Using PET-OMAD-S in UPET, we calculate the defect formation energy of 15 point defects in crystals that contain cadmium one by one until we find a value within 0.100 eV of 0.537 eV. For each candidate we already have the maximum shift of a host atom from previous calculations, as listed here:

| candidate | crystal structure | defect | max. shift of a host atom (Å) |
|---|---|---|---|
| CdTe | wurtzite | H interstitial, cell of 37 atoms | 0.66 |
| Cd2TeS | P3m1 | Li interstitial, −0.75% biaxial strain in the (0001) plane, cell of 37 atoms | 0.13 |
| CdSnTeSe | R3m | Sn-on-Se antisite, cell of 28 atoms | 0.16 |
| CdPb5Te6 | C2/m | Te vacancy (next to 6 Pb), cell of 23 atoms | 0.22 |
| MgCdSn2O6 | R3 | Cu interstitial, cell of 41 atoms | 0.36 |
| MgZnCdHgTe4 | I-4 | Zn-on-Mg antisite, cell of 32 atoms | 0.12 |
| CdSn2Te3 | P-3m1 | Te-on-Cd antisite, cell of 24 atoms | 0.11 |
| MgCdAg2 | Heusler | Cd-on-Mg antisite, cell of 32 atoms | 0.01 |
| CdHgTeSe | R3m | Te vacancy, cell of 27 atoms | 0.86 |
| MgCd4Te4Se | Cm | Kr interstitial, cell of 31 atoms | 1.76 |
| CdHgSeS | R3m | Hg-on-S antisite, cell of 28 atoms | 0.39 |
| ScCd3 | P6_3/mmc | Sc vacancy, cell of 23 atoms | 0.10 |
| Zn3BeCd4Te8 | Pm | Zn-on-Cd antisite (site 2 of 4), cell of 32 atoms | 0.15 |
| CdSnTe2 | R-3m | Sn vacancy, cell of 27 atoms | 0.09 |
| Zn5Cd | P-6m2 | Zn vacancy (site 3 of 3), cell of 23 atoms | 0.13 |

Among point defects in crystals that contain cadmium, a larger maximum shift of a host atom has mostly gone with a higher defect formation energy in earlier results, and this guides which candidate to try next.

1. Starting with the Te vacancy in CdPb5Te6, we obtain 1.783 eV.
2. To bring the value down toward the target, we try a smaller maximum shift of a host atom. The Cd-on-Mg antisite in MgCdAg2, at 0.01 Å, gives 0.466 eV.

This crystal meets the target of 0.537 eV within the tolerance, so it is the one we were looking for, found after two runs.